Which of 13 crystals that contain chlorine has an effective hole mass of 0.68 mₑ, within 0.06 mₑ? Candidates are calculated one at a time, using PBEsol in VASP 6.6.1.

Known values of the band gap, from earlier calculations, are as follows:

```
candidate            band gap (eV)
Na4MgCdCl8 (P2/m)              4.0
Cs2Pb2Br3Cl3 (Pmm2)            1.7
Cu3AgCl4 (P-43m)               0.4
Cs2Ga2Br3Cl3 (Fmm2)            0.8
LiAgBrCl (P3m1)                2.1
Ca2AsCl (R-3m)                 1.2
Cu2ICl (P3m1)                  0.5
Cs2Ge2I3Cl3 (P-4m2)            0.3
ZnAg6Cl8 (Fm-3m)               1.0
Cs4I3Cl (Im-3m)                3.9
CsSrBr2Cl (Pm)                 4.4
MnIn2CdCl6 (R3)                1.7
BaPbCl6 (R-3m)                 0.4
```

Earlier results cover crystals that contain chlorine. In these, the effective hole mass is mostly larger where the band gap is larger. The search uses this as a guide.

Candidate one is LiAgBrCl. Result: 1.23 mₑ.

Too high. Cs2Ga2Br3Cl3, with a smaller band gap of 0.8 eV, comes next. It yields 0.55 mₑ.

A straight line through the last two results puts the target at a band gap of about 1.0 eV. Of the remaining candidates, ZnAg6Cl8 comes nearest, at 1.0 eV. It gives 0.66 mₑ.

This is the crystal that was looked for. The search took three runs.